Which of 17 crystals that contain lanthanum has a density of 10.6 g/cm³, to within 0.2 g/cm³? To answer this, candidates are calculated one after another with r2SCAN, using the unnamed code. The known values of mean atomic mass for the candidates are collected in the table below.

| candidate | structure | mean atomic mass (u) |
|---|---|---|
| LaNbO4 | I4_1/a | 49 |
| La4Pt4BiSb3 | P-43m | 159 |
| La4Se3S | Pm-3m | 103 |
| La2NiO4 | I4/mmm | 57 |
| LaYSiGeO7 | P1 | 40 |
| Ba2LaSbO6 | C2/m | 63 |
| LaYO3 | P3m1 | 55 |
| LaCO | C2/m | 56 |
| Sr2LaRuO6 | R-3 | 51 |
| LaWB4 | Cmmm | 61 |
| LaMgBN | P4/nmm | 47 |
| KLaHf2O6 | I-42m | 63 |
| La2PN | R-3m | 81 |
| La4Pt4Bi3Sb | P-43m | 174 |
| LaBiTe2F2 | P3m1 | 107 |
| LaScTa2Se8 | Cm | 98 |
| LaTiNO2 | Pmma | 47 |

Among crystals that contain lanthanum, earlier results indicate that a higher mean atomic mass mostly goes with a higher density. The selection of candidates is guided accordingly.

The first candidate is La2PN, whose density comes out as 5.9 g/cm³.

As the value is too low, the search moved to a higher mean atomic mass, taking La4Pt4Bi3Sb (174 u). The outcome was 10.5 g/cm³.

As this agrees with the target of 10.6 g/cm³, the crystal in question is the one sought, found after two runs.